# Finding the biaxial strain in the (001) plane at which Cs2SnCl6 (Fm-3m) reaches a given volume per atom

The question is at which biaxial strain in the (001) plane the volume per atom of Cs2SnCl6 (Fm-3m) reaches 31.0 Å³, within 0.1 Å³. I answered it with PBEsol calculations in Quantum ESPRESSO. Runs are possible only at -1.5, -0.75, 0, +0.75 and +1.5 %.

Run one, at 0 %: 30.7 Å³.
The value so far is too low. Since stretching a crystal usually gives it more volume, the next run was +1.5 %, which gave 31.3 Å³.
Drawing a straight line through the last two results puts the target near +0.75 %. I ran the nearest setting, +0.75 %, and got 31.0 Å³.
This lies within the tolerance of the target, which ends the search.